**Finding a target band gap among crystals of space group P2_1**

The runs below search 11 crystals of space group P2_1 for one whose band gap is 4.8 eV, allowing 0.1 eV either way. Each run covers one candidate and uses PBEsol in VASP 6.6.1. Each candidate's mean atomic mass was available from the start and is listed below.

\begin{tabular}{lr}
\hline
candidate & mean atomic mass (u) \\
\hline
CoNiSiGe & 54.59 \\
WMoS6 & 59.02 \\
AlInBN3 & 32.44 \\
Ru2SiC & 60.56 \\
Sn2PN3 & 51.74 \\
Na3AsSe2S2 & 45.74 \\
W2Mo2BP & 100.23 \\
Ge5Sn & 80.31 \\
Pd2Sb2PBr & 94.54 \\
HfSi2GeO8 & 36.27 \\
SiGeAs2O & 53.31 \\
\hline
\end{tabular}

Within crystals of space group P2_1, previous results show an opposite trend between the two properties: as the mean atomic mass increases, the band gap mostly decreases. The next candidate is chosen with this in mind. First, CoNiSiGe is calculated. Its band gap is 0.0 eV. That is below the target. The next candidate therefore has a lower mean atomic mass: HfSi2GeO8, at 36.27 u, which gives 4.7 eV. With this result the search is complete. It took two runs in total.